Searching crystals that contain gallium for a wanted minimum direct gap

Using HSE06 in VASP 6.6.1, we calculate the minimum direct gap of 14 crystals that contain gallium, one at a time, until we find one at 0.62 eV within 0.10 eV. Before these calculations, all structures were relaxed with PBEsol.

The following table gives the known mean atomic mass for every candidate.

| candidate | mean atomic mass (u) |
|---|---|
| AlGa2In2Sb5 (R3m) | 100.49 |
| Al2GaInN4 (P-42m) | 36.82 |
| GaInO3 (R32) | 46.51 |
| GaInO3 (C2/m) | 46.51 |
| AlGa3SbAs3 (P3m1) | 72.83 |
| Ga3In3As4P2 (Cm) | 76.27 |
| Al3Ga5As4P4 (Cm) | 53.32 |
| ScGaP2O8 (P-4) | 25.38 |
| AlGaIn2S6 (P-6m2) | 51.87 |
| Al3Ga2As3P2 (Imm2) | 50.71 |
| Ga2InSb2As (P3m1) | 95.45 |
| Ga2InP3 (P3m1) | 57.86 |
| GaIn4As4P (I-4m2) | 85.97 |
| Ga2SbP (I-42d) | 73.05 |

For crystals that contain gallium, earlier results point to an opposite trend: a higher mean atomic mass mostly means a smaller minimum direct gap. That trend guides our choice.

Starting with Ga2InP3, we find a minimum direct gap of 1.93 eV. That is too high, so next we take a crystal with a higher mean atomic mass: Ga2SbP, whose mean atomic mass is 73.05 u. It gives 1.73 eV. The value lies above the target, so we turn to GaIn4As4P, whose mean atomic mass of 85.97 u is higher. It comes out at 0.74 eV. Drawing a straight line through the last two results, we expect the target near a mean atomic mass of 87.54 u. The closest remaining candidate is Ga2InSb2As, at 95.45 u, which gives 0.62 eV. This crystal matches the target of 0.62 eV, so the search ends after four runs.